## Finding the biaxial strain in the (010) plane at which MnNi2Pt (Pmm2) has a desired density

Calculations with SevenNet-0 in SevenNet were used to locate the biaxial strain in the (010) plane at which the density of MnNi2Pt (Pmm2) came to 12.353 g/cm³, within 0.010 g/cm³. Only the settings -2.4, -1.6, -0.8 and 0 % were available for the calculations.

At 0 %, the initial run resulted in 12.133 g/cm³. The result was too low, so the next setting was taken on the side indicated by the relation that stretching a crystal usually lowers its density. −1.6 % was then calculated, giving 12.274 g/cm³. A straight line through the last two runs reached the target at about −2.50 %. The nearest available setting, −2.4 %, gave 12.353 g/cm³. The result was accordingly accepted as matching the target of 12.353 g/cm³, and the search was stopped.